### Screening crystals of space group P4mm for a particular mean nearest-neighbour distance

Which of 10 crystals of space group P4mm has a mean nearest-neighbour distance of 2.4012 Å, within 0.0200 Å? The mean nearest-neighbour distance is calculated with PBEsol in VASP 6.6.1, one candidate at a time. For each candidate, the mean atomic mass is available in advance, as shown here.

| candidate | mean atomic mass (u) |
|---|---|
| CoIr2RuSi8 | 64.1 |
| Li2PbSbP | 74.8 |
| HfGeO3 | 59.8 |
| Cu4BiAs | 89.7 |
| LaScCu2Te2O2 | 74.8 |
| Ba2TiSnO6 | 53.7 |
| Al7NiPt2Ru4 | 74.4 |
| VFeCu2Sb2 | 79.6 |
| Y2ScInN4 | 49.2 |
| HfTiAg3 | 110.0 |

In crystals of space group P4mm, as earlier calculations show, a higher mean atomic mass mostly coincides with a larger mean nearest-neighbour distance. The search takes this tendency as its guide.

1. Beginning with Cu4BiAs, the mean nearest-neighbour distance is found to be 2.5219 Å.
2. With the value above the target, VFeCu2Sb2 is chosen for its lower mean atomic mass of 79.6 u. Its result is 2.6325 Å.
3. Here the rule of thumb fails: VFeCu2Sb2 moves the result away from the target, showing that the mean atomic mass does not tell the whole story. The search carries on. Since the value is too high, the next candidate should have a lower mean atomic mass. CoIr2RuSi8, with 64.1 u, gives 2.3921 Å.

This crystal fulfils the requirement, and no further candidates need to be examined.